**Adjusting the share of Si replaced by P to obtain the required lattice parameter c in Si3Sn (P2/m)**

The question addressed here is which share of Si replaced by P gives Si3Sn (P2/m) a lattice parameter c of 8.10 Å, to within 0.01 Å. Runs are carried out with r2SCAN in VASP. Only the settings 0, 4.17, 8.33 and 16.67 % are available for these runs.

Starting at 16.67 % yields 8.26 Å. Next is 4.17 %, which gives 8.10 Å. It was chosen because the first run, at an extreme of the range, gave a value above the target, so only one side of the range was left to search. This is within tolerance of the target, so the search ends here.